Among 11 crystals of four elements, a crystal with a transverse speed of sound of 3.03 km/s within 0.09 km/s is sought. The transverse speed of sound is calculated for one candidate at a time, with PET-OMAD-S in UPET 0.3.1. Each candidate is listed below with its known mean atomic mass.

```
candidate	structure	mean atomic mass (u)
Al4SbAs2P	Pmm2	51.31
Al2InSbP2	Cm	58.75
La3Lu4ScS12	Pm	77.31
TiPtSiGe	P2_1	85.92
VWSi2Ge2	P4/mmm	72.70
Sc3CuAu2Si3	Amm2	75.18
GaBPN	P3m1	31.38
Cd4TeSe2S	P3m1	95.91
MgCd2SeS2	P3m1	65.37
ZnH4SN2	P2_1	16.19
MgSnTeSe	R3m	87.40
```

Earlier results for crystals of four elements show that those with a higher mean atomic mass mostly have a lower transverse speed of sound. For crystals of four elements, this is used to guide the choice. Calculation of the first candidate, La3Lu4ScS12, yields 1.75 km/s. As the last value lies below the target, Al4SbAs2P, with a lower mean atomic mass of 51.31 u, follows. It yields 3.09 km/s. The target of 3.03 km/s is met, so this is the crystal that was looked for.